We search for the pressure that brings the lattice parameter c of Ta6NbC7 (R-3m) to 53.91 Å within 0.03 Å, using MACE-MPA-0 in MACE. Runs are available at 0, 3, 6, 9 and 12 GPa and at no other setting.

Our first run uses 0 GPa and returns 54.30 Å.

With the value too high, the study turns to the side that the physics favours, because pressure usually shortens the lattice parameters. It runs 3 GPa and obtains 54.16 Å.

From the last two runs, a linear estimate puts the target at about 8.4 GPa. The run at 9 GPa, the nearest available setting, returns 53.89 Å.

This is within the tolerance, so the search ends.